The aim is to find, among 11 films that contain aluminium, one with an ionisation energy of 5.12 eV within 0.07 eV. Candidates are calculated one after the other with LDA in CP2K. The geometries were taken from an earlier relaxation with PBE.

For each candidate, the band gap from earlier calculations is given in the table.

```
candidate	crystal structure	film	band gap (eV)
AlGaS3(001)	C2/m	6.9 Å	1.7
Al2Ga2PN3(11-20)	P3m1	8.3 Å	0.7
GaAlN2(100)	Pmn2_1	6.3 Å	2.2
Al2O3(100)	Pbcn	10.6 Å	4.0
Sc2AlN3(010)	Immm	8.9 Å	0.6
Al2Ga3Sb5(11-20)	R3m	4.4 Å	1.1
CaAl2Si2(11-20)	P-3m1	4.2 Å	0.7
AlN(11-20)	P6_3/mmc	6.6 Å	2.1
Al5SbAs3P(11-20)	R3m	4.1 Å	1.9
AlIn2Cu3O6(010)	C2/m	14.4 Å	0.2
Al2GaIn2As5(11-20)	R3m	4.2 Å	1.7
```

Since earlier results for films that contain aluminium mostly pair a larger band gap with a higher ionisation energy, the candidates are chosen accordingly. Starting with Al2Ga2PN3(11-20), the result is 4.88 eV. This lies below the target. With its larger band gap of 1.1 eV, Al2Ga3Sb5(11-20) is calculated next and gives 5.13 eV. With a result inside the tolerance, this is the crystal sought, found after two runs.